# Screening crystals with the spinel structure by lattice parameter a

The search covers 12 crystals with the spinel structure and looks for a lattice parameter a of 8.59 Å ± 0.09 Å. Each candidate gets its own PET-OMat-S calculation in UPET 0.3.1. The table gives the known mean atomic mass of each candidate.

```
candidate  mean atomic mass (u)
Rb2WO4                     59.8
Lu2MgS4                    71.8
Cr2CuS4                    42.3
ZnFe2S4                    43.6
CoNi2S4                    43.5
Sc2ZnS4                    40.5
In2CdSe4                   94.0
Cr2CdS4                    49.2
NiRh2S4                    56.1
ZnIn2O4                    51.3
Ti2MnO4                    30.7
MgRh2O4                    42.0
```

Earlier results on crystals with the spinel structure guide the selection. Where the mean atomic mass is higher, the lattice parameter a is mostly larger as well.

We start with Sc2ZnS4. Its lattice parameter a comes out as 10.55 Å. That is too high, so the next candidate has a lower mean atomic mass: Ti2MnO4, at 30.7 u. It gives 8.67 Å. The search stops at Ti2MnO4: its value of 8.67 Å meets the target.